Share of Cd replaced by Mg as a control on the lattice parameter a of Cd4Te2SeS (Pmm2)

For Cd4Te2SeS (Pmm2), the question is which share of Cd replaced by Mg yields a lattice parameter a of 4.4034 Å within 0.0050 Å. Calculations with PET-MAD-S 1.6+D3(BJ), carried out in UPET, provide the answer. No settings other than 0, 25, 50, 75 and 100 % were considered in the runs.

At 25 %, the initial run returns 4.3721 Å. The value is too low, but with only one point the direction is unclear. A run at 75 % gives 4.3314 Å.

The last step went the wrong way, so the next run is on the other side, at 0 %. It gives 4.4033 Å. The value falls within the tolerance, and the search stops here, having used three runs.

The following table summarizes each of the runs described above, in order of execution.

```
share replaced (%)	a (Å)
25	4.3721
75	4.3314
0	4.4033
```